This search looked for a crystal among 11 films that contain nitrogen with an ionisation energy of 4.393 eV, within 0.090 eV. The ionisation energy was computed one candidate at a time, with PBE in VASP 6.6.1. Before the search, the band gap of each candidate was collected from earlier calculations:

```
candidate,crystal structure,film,band gap (eV)
B2AsN(010),Cm,5.6 Å,1.2
YScAlN3(001),–,"13 Å, Y at the surface",0.2
InAlN2(010),Pmc2_1,11.6 Å,0.9
YScInN3(010),Imm2,7.1 Å,1.2
GaIn2N3(100),Cmc2_1,10.4 Å,0.5
MgZrN2(10-10),R-3m,4.7 Å,0.3
Al2BN3(100),Cmc2_1,4.5 Å,1.7
Ga2AsN(11-20),R3m,7.3 Å,0.5
Hf2SN2(11-20),P6_3/mmc,3.6 Å,1.3
AlB2N3(010),Cm,6.6 Å,2.2
TaNO(010),P2_1/c,10.1 Å,0.7
```

The choice was guided by earlier results for films that contain nitrogen, in which a larger band gap was mostly found together with a higher ionisation energy.

1. I started with TaNO(010), which gave 3.248 eV.
2. To bring the value up, a candidate with a larger band gap was needed. The choice was Hf2SN2(11-20), at 1.3 eV, and its result was 5.654 eV.
3. A linear estimate based on the last two results gave a band gap of about 1.0 eV. The closest remaining candidate, InAlN2(010) at 0.9 eV, gave 5.074 eV.

After three runs, the search ended without a match. Based on the results so far and the rule that guided the search, the wanted crystal should have had a band gap between 0.7 eV and 0.9 eV, but none of the untried candidates fell in that range. The closest result was that of InAlN2(010), at 5.074 eV.